Target band gap of NaSbF6 (Fm-3m) by varying the pressure

Using CP2K and LDA, we sought the pressure at which the band gap of NaSbF6 (Fm-3m) comes to 4.665 eV, with a tolerance of 0.020 eV. No setting other than 0, 1.5, 3 and 6 GPa can be run.

Starting at 0 GPa, we obtain 4.585 eV. Since the first run was already at an end of the range and came out too low, all remaining settings lie on one side. 3 GPa is next and gives 4.751 eV. From a straight line through the last two runs, the estimate is 1.4 GPa. The run at 1.5 GPa, nearest to it, gives 4.665 eV. The target, 4.665 eV, is met within tolerance, and the search ends.